Density of Ba2ZrSnO6 (P4/mmm) as a function of strain along [001] under uniaxial stress

For Ba2ZrSnO6 (P4/mmm), which strain along [001] under uniaxial stress gives a density of 6.53 g/cm³? Within 0.01 g/cm³ is close enough. Calculations with PET-MAD-S 1.6 in UPET 0.3.1 will tell. Calculations can be run at -1.5, 0, +1.5 and +3 %, and at no other setting.

A first calculation at 0 % gives 6.65 g/cm³. The current value is too high. It is known that stretching a crystal usually lowers its density. This points towards +3 %, which gives 6.54 g/cm³. This is within the tolerance, so the search ends.